Picking out a crystal of wanted minimum direct gap from crystals of space group P4/nmm

Target: a minimum direct gap of 1.430 eV, within 0.200 eV, from a pool of 13 crystals of space group P4/nmm. Each run covers one candidate, using WC in FLEUR. Before these calculations, the crystal structures were relaxed with r2SCAN. The candidates and their known mean atomic masses are as follows.

```
candidate  mean atomic mass (u)
SrAgSF                    61.64
NaMgSb                    56.35
PbClF                     87.22
CuBiSeO                   91.87
SnClF                     57.72
BaClF                     63.93
Pb2SeS                   131.36
BaZnAsF                   74.16
BaScGeF                   68.48
ScInN2                    46.95
CaClF                     31.51
BaCdAsF                   85.92
SrClF                     47.36
```

The choice is guided by earlier results for crystals of space group P4/nmm: where the mean atomic mass is higher, the minimum direct gap is mostly smaller. We start with BaScGeF, which gives 0.579 eV. Since the result falls short, the next pick has a lower mean atomic mass: NaMgSb at 56.35 u, yielding 1.155 eV. A linear estimate based on the last two results gives a mean atomic mass of about 50.56 u. Of the remaining crystals, SrClF is closest at 47.36 u, and its result is 5.783 eV. In short, no crystal was found for the target of 1.430 eV after three runs. Judging by the results and the search rule, the mean atomic mass should lie between 47.36 u and 56.35 u, and no candidate left untried lies there. The closest so far is NaMgSb's 1.155 eV.